**Screening crystals of four elements for a target minimum direct gap**

Which of 15 crystals of four elements reaches a minimum direct gap of 4.01 eV within 0.07 eV? We answer this by calculating each candidate in turn with LDA in GPAW. The crystal structures stem from an earlier PBE relaxation. We start from the mean atomic mass, which the table gives for each candidate.

| candidate | mean atomic mass (u) |
|---|---|
| ScTaPb2O6 (Pmm2) | 74 |
| Zr2HfTiO8 (Cmmm) | 45 |
| HfTiGe2O6 (P4/mmm) | 47 |
| HfSnPb2O6 (Pmm2) | 81 |
| Al5GaAsP5 (Cm) | 36 |
| Al4GaAsP4 (Cm) | 38 |
| Sc2Ga3InN6 (Cm) | 41 |
| Cs2Au2I3Cl3 (Fmm2) | 115 |
| YAlInN3 (P3m1) | 45 |
| AlGaInP3 (Imm2) | 51 |
| Zn3CdSe2S2 (P3m1) | 66 |
| CaCdAsBr (Pmm2) | 77 |
| MgZnCd2Te4 (Cm) | 103 |
| CaYAlO4 (I4mm) | 31 |
| ScAlGa2N4 (P3m1) | 33 |

Earlier work on crystals of four elements shows the minimum direct gap mostly falling as the mean atomic mass rises, so candidates with a higher mean atomic mass are expected to have a smaller minimum direct gap.

We begin with ScTaPb2O6, which gives 2.65 eV. The value falls short, so we move to ScAlGa2N4, with a lower mean atomic mass of 33 u. It returns 2.43 eV. The rule of thumb fails for ScAlGa2N4, whose result moves away from the target, showing that the mean atomic mass does not settle everything. The search proceeds. Since the value lies below the target, we choose a lower mean atomic mass and calculate CaYAlO4 (31 u), which gives 4.01 eV. With this result the search finds its crystal and stops after three runs.